Finding the biaxial strain in the (11-20) plane at which TaVC2 (P-6) reaches a target volume per atom

Calculations with PBE in VASP 6.6.1 determine at which biaxial strain in the (11-20) plane the volume per atom of TaVC2 (P-6) reaches 10.90 Å³ within 0.01 Å³. Computations were restricted to -2.4, -1.2, 0, +1.2 and +2.4 %.

At 0 %, the first run yields 11.00 Å³.

-2.4 % is chosen next because the value is too high and stretching a crystal usually gives it more volume. It gives 10.90 Å³.

With 10.90 Å³ at -2.4 %, the target of 10.90 Å³ is reached after two runs.